## Screening crystals with the wurtzite structure for a set value of band gap

The goal is a crystal with a band gap of 2.960 eV, within 0.090 eV, from among 10 crystals with the wurtzite structure. Each candidate is computed separately using revPBE in GPAW 26.7.0. Prior to the calculations, each structure was relaxed using PBE.

The mean atomic mass of each candidate is already known and is listed below.

| candidate | mean atomic mass (u) |
|---|---|
| InP | 72.90 |
| SiC | 20.05 |
| GaP | 50.35 |
| CdS | 72.23 |
| BN | 12.41 |
| GaN | 41.87 |
| ZnS | 48.72 |
| BeTe | 68.31 |
| GeC | 42.32 |
| WAs | 129.38 |

The choice is guided by earlier results for crystals with the wurtzite structure. In these, a higher mean atomic mass mostly accompanies a smaller band gap.

For the first candidate, WAs, the calculated band gap is 0.000 eV. This is too low, so a crystal with a lower mean atomic mass is next: BeTe, with 68.31 u. It gives 2.910 eV. The calculation for BeTe gives 2.910 eV, which meets the target.